Screening of films that contain selenium for a chosen ionisation energy

Goal: an ionisation energy of 5.92 eV (tolerance 0.05 eV) among 10 films that contain selenium. Method: TPSS in VASP, one candidate per run. The geometries come from a prior relaxation with r2SCAN. The band gap of each candidate is known from earlier calculations and is listed below.

\begin{tabular}{lrrr}
\hline
candidate & crystal structure & film & band gap (eV) \\
\hline
SnPbTeSe(11-20) & R3m & 8.8 Å & 0.945 \\
Sn3TeSe2(100) & Immm & 8.7 Å & 0.506 \\
Mg2SeS(100) & Pmmn & 3.8 Å & 2.275 \\
Pb5Se2S3(010) & Immm & 6.1 Å & 1.603 \\
GaAgSe2(110) & I-42d & 8.4 Å & 1.588 \\
CuBiSeO(100) & P4/nmm & 3.9 Å & 0.470 \\
LaSeF(11-20) & P6\_3/mmc & 8.4 Å & 2.155 \\
ZnSe(110) & zinc blende & 12.0 Å & 1.932 \\
Zn3SeS2(11-20) & P3m1 & 5.8 Å & 2.441 \\
Pb2SeS(100) & P4/nmm & 4.3 Å & 1.749 \\
\hline
\end{tabular}

Earlier results for films that contain selenium show that those with a larger band gap mostly have a higher ionisation energy. I use this to guide the choice.

My first calculation was for Sn3TeSe2(100). It gave 4.35 eV. To bring the value up, I picked LaSeF(11-20), with a larger band gap (2.155 eV), and got 4.99 eV. Since the value falls short of the target, I took Zn3SeS2(11-20), whose band gap is larger at 2.441 eV. The result was 5.90 eV. That matches the target of 5.92 eV within the tolerance, so this is the crystal I was after.